Among 13 crystals of two elements, we look for one with a band gap of 5.6 eV, within 0.2 eV. We calculate candidates one by one with LDA in GPAW with local orbitals. The calculations start from crystal structures that r2SCAN+D3(BJ) has already relaxed.

The mean atomic mass is known for all candidates. The table collects it.

| candidate | mean atomic mass (u) |
|---|---|
| ZrS2 (CdI2 type) | 51.8 |
| VS2 (CdI2 type) | 38.4 |
| WTe2 (Pmn2_1) | 146.3 |
| As2Se3 (Pnma) | 77.4 |
| H2Se (P4_2nm) | 27.0 |
| BeSe (P-3m1) | 44.0 |
| TiTe2 (Pa-3) | 101.0 |
| TiCl3 (R-3) | 38.6 |
| SiS2 (Ibam) | 30.7 |
| SiS (Cmc2_1) | 30.1 |
| GaSe (P6_3/mmc) | 74.3 |
| H2S (P4_2nm) | 11.4 |
| H2O (P4_2nm) | 6.0 |

Earlier results for crystals of two elements show that those with a higher mean atomic mass mostly have a smaller band gap. We use this to guide the choice.

The first candidate is BeSe. It gives 4.0 eV. The result falls short, so we pick H2O, whose mean atomic mass is lower at 6.0 u. We obtain 5.5 eV. This crystal meets the requirement, and we end the search.